For SiC (zinc blende), the share of Si replaced by Sn is adjusted until the calculated maximum zone-centre vibration frequency lies within 4.0 cm⁻¹ of 722.3 cm⁻¹. All runs use LDA in GPAW. Only the settings 0, 25, 50, 75 and 100 % can be computed.

At 75 % the calculation yields 708.3 cm⁻¹.

The value is below the target. To find which way the setting must move, a second run is made at 100 %, which gives 649.1 cm⁻¹.

The value moved away from the target. The setting is therefore changed in the opposite direction, to 25 %, giving 799.0 cm⁻¹.

With the target enclosed between the values at 25 % and 75 %, the next setting is 50 %, which lies between them. It yields 730.6 cm⁻¹.

Settings 50 % and 75 % are adjacent, and the target 722.3 cm⁻¹ falls between their results. Neither lies within the tolerance. Closest setting: 50 %, with 730.6 cm⁻¹. Estimated setting for the target, by linear interpolation: about 59 %.